At which biaxial strain in the (001) plane does MgCu2SiS4 (I-42m) have a birefringence of 0.053? Tolerance 0.002. Runs use r2SCAN+D3(BJ) in the unnamed code. We can compute at 0, +0.75, +1.5 and +2.25 % and at no other settings.

Initial setting 0 %. Got 0.085.

The value from the first run was too high. That run was already at an end of the available settings. So the search moves to the one side left. Next is +1.5 %, with 0.053.

That is within the tolerance. We stop here.